## Adjustment of uniaxial strain along z to reach a set shortest interatomic distance for Na (bcc)

The question was at which uniaxial strain along z the shortest interatomic distance of Na (bcc) would be 3.619 Å, with a tolerance of 0.002 Å. It was answered by runs with PBEsol in the unnamed plane-wave code. Only the settings -3, -2.5, -2, -1.5, -1, -0.5, 0, +0.5, +1, +1.5, +2, +2.5 and +3 % were open to calculation.

The first run, at 0 %, gave 3.614 Å. It was known that stretching a crystal usually moves its atoms apart. As the value was too low, +1 % was chosen next, and it gave 3.626 Å. The straight line through the two most recent results crossed the target near +0.42 %. At +0.5 %, the nearest available setting, the result was 3.620 Å. This was within the tolerance, and the search ended.